One candidate at a time, MACE-MPA-0 runs in MACE look for a crystal among 9 crystals of space group P4/mmm with an elastic constant C44 of 87 GPa, within 1 GPa. Each candidate's volume per atom, taken from earlier calculations:

| candidate | volume per atom (Å³) |
|---|---|
| CuPbO2 | 14.2 |
| TaAlC2 | 10.7 |
| Ti2ZnAg | 16.5 |
| Mn6ZnAlC2 | 11.4 |
| NbAl5Co4 | 12.6 |
| ZrHf3N4 | 11.8 |
| InNi6As | 12.3 |
| CsLiNb2O6 | 13.6 |
| Sr2ZrTiO6 | 13.5 |

The choice is guided by earlier results for crystals of space group P4/mmm: a larger volume per atom has mostly come with a lower elastic constant C44. First up is CuPbO2, at 22 GPa. Since the result falls short of the target, the next candidate is chosen with a smaller volume per atom. This is TaAlC2, with a volume per atom of 10.7 Å³, and its calculation yields 102 GPa. A straight line through the last two results puts the target at a volume per atom of about 11.4 Å³. Of those left, Mn6ZnAlC2 comes nearest (11.4 Å³) and gives 87 GPa. The result meets the target of 87 GPa, which ends the search with this crystal.